Which of these 9 films with (11-20) faces has an electron affinity of 1.53 eV, within 0.06 eV? I answered this with AM05 calculations in SIESTA, one candidate after another. I used structures relaxed with PBE as input for these calculations. Below is the band gap of each candidate, taken from earlier calculations.

\begin{tabular}{lrrr}
\hline
candidate & crystal structure & film & band gap (eV) \\
\hline
CsMgCl3(11-20) & P6\_3/mmc & 11.2 Å & 5.0 \\
Si(11-20) & R-3 & 16.5 Å, H-capped & 0.2 \\
AlInAs2(11-20) & R3m & 4.2 Å & 1.9 \\
MgCdSe2(11-20) & P3m1 & 8.6 Å & 2.2 \\
Al2GaP3(11-20) & P3m1 & 5.8 Å & 0.4 \\
AlH3(11-20) & R-3c & 11.2 Å & 1.5 \\
Ga2InSbAs2(11-20) & P3m1 & 8.6 Å & 1.0 \\
Al2BiAs(11-20) & P3m1 & 10.7 Å & 0.8 \\
Al2Ga3Sb5(11-20) & R3m & 8.8 Å & 0.8 \\
\hline
\end{tabular}

For films with (11-20) faces, earlier results suggest that the electron affinity is mostly smaller when the band gap is larger. I pick the next candidate with this in mind.

1. The first candidate is Al2Ga3Sb5(11-20), and its electron affinity comes out as 3.74 eV.
2. That is too high, so I take a crystal with a larger band gap: CsMgCl3(11-20), with 5.0 eV. It gives 1.52 eV.

The result is close enough to 1.53 eV, which makes this the crystal I was after.